Which of 12 crystals of space group R3 has a minimum direct gap of 3.616 eV, within 0.200 eV? To find out, we calculate the minimum direct gap with r2SCAN in VASP 6.6.1, one candidate at a time. Keep in mind that a different method, PBEsol, was used to relax the crystal structures before these calculations were done. The mean atomic mass is already known for every candidate and is listed in the table below.

```json
[
  {"candidate": "LaYScAlO6", "mean atomic mass (u)": 40},
  {"candidate": "ScAlIn2O6", "mean atomic mass (u)": 40},
  {"candidate": "Si3Pb3N8", "mean atomic mass (u)": 58},
  {"candidate": "LiSn2BiO6", "mean atomic mass (u)": 55},
  {"candidate": "TiWH2O6", "mean atomic mass (u)": 33},
  {"candidate": "LuAl3O6", "mean atomic mass (u)": 35},
  {"candidate": "LiZr2BiO6", "mean atomic mass (u)": 49},
  {"candidate": "ZrZn2GeO6", "mean atomic mass (u)": 39},
  {"candidate": "Pt4SbAs7", "mean atomic mass (u)": 119},
  {"candidate": "Sc2AlGaO6", "mean atomic mass (u)": 28},
  {"candidate": "ZnCdGeSnO6", "mean atomic mass (u)": 47},
  {"candidate": "TaNbAg2O6", "mean atomic mass (u)": 59}
]
```

To choose among the candidates, we relied on a trend seen in earlier results for crystals of space group R3: a higher mean atomic mass mostly goes with a smaller minimum direct gap.

We begin the search with TaNbAg2O6 and obtain a minimum direct gap of 2.039 eV. The result is below the target. Following the rule of thumb, we turn to a lower mean atomic mass and try LuAl3O6 (35 u), which gives 6.108 eV. The last two results define a straight line, which meets the target at a mean atomic mass of about 50 u. Of the remaining candidates, LiZr2BiO6 with 49 u is nearest to this, and it gives 3.526 eV. This crystal fulfils the target of 3.616 eV. It is the one we were looking for, found after three runs.